The task is to find, among 11 crystals of space group R3c, a crystal whose mean nearest-neighbour distance is 2.0325 Å within 0.0200 Å. We use MACE-MPA-0+D3(BJ) in MACE and calculate one candidate after the other. The table below lists the mean atomic mass of each candidate, which is already known.

```
candidate  mean atomic mass (u)
NaSbO3                       39
LuYO3                        62
ScInO3                       42
NbCuS3                       51
ScGaO3                       33
ZnGeO3                       37
GdGaO3                       55
ScAlO3                       24
AlGaO3                       29
LiNbO3                       30
NbAgS3                       59
```

We pick candidates with one trend in mind. In earlier results for crystals of space group R3c, a higher mean atomic mass mostly came with a larger mean nearest-neighbour distance.

Starting with ScAlO3, we get a mean nearest-neighbour distance of 1.9153 Å. That is too low, so the next candidate should have a higher mean atomic mass: ScGaO3, with 33 u. It gives 1.9659 Å. From a linear estimate based on the last two runs, the target should lie at a mean atomic mass near 45 u. The closest candidate left is ScInO3, with 42 u. Its result is 2.0823 Å. The value is too high, so we choose NaSbO3, which has a lower mean atomic mass of 39 u. The calculation gives 2.0457 Å. This lies within the tolerance of the target, so we have found our crystal.